Using MACE-MPA-0 in MACE, we search 14 crystals that contain niobium for one with a formation energy of -1.220 eV/atom, allowing a deviation of 0.100 eV/atom. Candidates are calculated one at a time.

The table below collects the mean nearest-neighbour distance of the candidates, taken from earlier calculations.

<table>
<tr><th>candidate</th><th>structure</th><th>mean nearest-neighbour distance (Å)</th></tr>
<tr><td>NaLiTaNbO6</td><td>R3</td><td>1.98</td></tr>
<tr><td>KYNb2O6</td><td>I-42m</td><td>2.15</td></tr>
<tr><td>Nb2AsPO10</td><td>P-4m2</td><td>1.67</td></tr>
<tr><td>Zr2Nb3N5</td><td>R-3m</td><td>2.25</td></tr>
<tr><td>TaNbN2</td><td>Amm2</td><td>2.22</td></tr>
<tr><td>Nb6AlIn</td><td>Pm-3</td><td>2.63</td></tr>
<tr><td>ZrTa8Nb</td><td>P-1</td><td>2.86</td></tr>
<tr><td>Nb2Si3C5</td><td>R3m</td><td>1.96</td></tr>
<tr><td>Hf5NbC2N4</td><td>P-3m1</td><td>2.26</td></tr>
<tr><td>Nb2AlC</td><td>P6_3/mmc</td><td>2.36</td></tr>
<tr><td>HfNb2O6</td><td>C222</td><td>1.92</td></tr>
<tr><td>NbMo</td><td>I4_1/amd</td><td>2.79</td></tr>
<tr><td>TiNb3N4</td><td>Pm-3m</td><td>2.20</td></tr>
<tr><td>Ti3NbN4</td><td>P4/mmm</td><td>2.11</td></tr>
</table>

For crystals that contain niobium, a larger mean nearest-neighbour distance has mostly gone together with a higher formation energy in earlier results, and this helps us decide which candidate to try.

The first candidate is NaLiTaNbO6, with a formation energy of -2.717 eV/atom. Too low. The next choice is Nb2AlC, with a larger mean nearest-neighbour distance of 2.36 Å, and it yields -0.566 eV/atom. The linear estimate from the last two results is a mean nearest-neighbour distance of about 2.24 Å. The closest remaining candidate is Zr2Nb3N5, with 2.25 Å, and it yields -1.275 eV/atom. That is close enough to -1.220 eV/atom, and the search among the crystals is complete.